### A crystal of the required ionisation energy among films that contain lithium

Out of 12 films that contain lithium, the aim was to find one with an ionisation energy of 6.07 eV, allowing 0.10 eV. Candidates were calculated one after another with r2SCAN in the unnamed code. Before the search, we gathered the mean nearest-neighbour distance of each candidate from earlier calculations:

| candidate | crystal structure | film | mean nearest-neighbour distance (Å) |
|---|---|---|---|
| LiAlO2(11-20) | R-3m | 8.4 Å | 1.8701 |
| LiMgBi(110) | half-Heusler | 6.9 Å | 2.7365 |
| Li2O(001) | Pnma | 5.8 Å | 1.8525 |
| LiNbO3(001) | C2/c | 19.6 Å | 1.8952 |
| Li5Ga5Te8Se2(11-20) | – | 11 Å, Se at the surface | 2.5081 |
| Li2SO4(100) | P2_1/c | 8.1 Å | 1.5989 |
| Li2SnN2(11-20) | P-3m1 | 8.1 Å | 2.0579 |
| LiLaTiO4(100) | P4/nmm | 5.6 Å | 1.9957 |
| Na2LiRh3O6(010) | C2/m | 14.1 Å | 2.0793 |
| LiCuS(11-20) | P6_3/mmc | 5.8 Å | 2.2526 |
| LiCuBrCl(11-20) | P3m1 | 9.7 Å | 2.3227 |
| Li2GeO3(100) | Cmc2_1 | 14.5 Å | 1.7929 |

Earlier data on films that contain lithium showed a larger mean nearest-neighbour distance mostly paired with a lower ionisation energy. The next candidate was chosen with this in mind. The search started with LiCuS(11-20). Its ionisation energy was 5.40 eV. The value lay below the target, so the search moved to a smaller mean nearest-neighbour distance. For Na2LiRh3O6(010), with 2.0793 Å, the calculation gave 3.62 eV. Against expectation, Na2LiRh3O6(010) took the result further from the target. This showed that more than mean nearest-neighbour distance was involved, and the search continued. Since the value was below the target, the search moved to a smaller mean nearest-neighbour distance with Li2SO4(100), at 1.5989 Å, which gave 7.47 eV. A straight line through the last two results put the target at a mean nearest-neighbour distance of about 1.7736 Å. Of the remaining candidates, Li2GeO3(100) came nearest, at 1.7929 Å, and gave 6.47 eV. The linear estimate from the last two runs was a mean nearest-neighbour distance of about 1.8705 Å. Among the crystals left, LiAlO2(11-20), at 1.8701 Å, was nearest, and its calculation gave 6.09 eV. This crystal fell within the tolerance, so the search was complete after five runs.